# Screening crystals of space group R3m for a given maximum zone-centre phonon frequency without LO shift

Using r2SCAN in the unnamed code, I calculate the maximum zone-centre phonon frequency without LO shift of one candidate at a time, looking among 12 crystals of space group R3m for a value of 353.78 cm⁻¹ within 10.00 cm⁻¹.

Known mean nearest-neighbour distances from earlier calculations, one per candidate:

| candidate | mean nearest-neighbour distance (Å) |
|---|---|
| Lu2O3 | 2.1582 |
| In5SbAsP3 | 2.5982 |
| Ga7Sb2As4P | 2.4610 |
| Ge5Sn3 | 2.5554 |
| Zn2CdHgS4 | 2.4026 |
| In7As6P | 2.6249 |
| Zn5Te2Se3 | 2.4891 |
| BaTiO3 | 2.0530 |
| Ga4In3P7 | 2.3991 |
| Hg5TeSeS3 | 2.6116 |
| Hg5Te2Se2S | 2.6771 |
| GeSnTeSe | 2.8251 |

Earlier results for crystals of space group R3m show that those with a larger mean nearest-neighbour distance mostly have a lower maximum zone-centre phonon frequency without LO shift. I use this to guide the choice. First, Hg5TeSeS3: 268.57 cm⁻¹. Too low. I pick Ga7Sb2As4P, with a smaller mean nearest-neighbour distance of 2.4610 Å, and get 354.14 cm⁻¹. The result is close enough to 353.78 cm⁻¹. I take this crystal as the answer.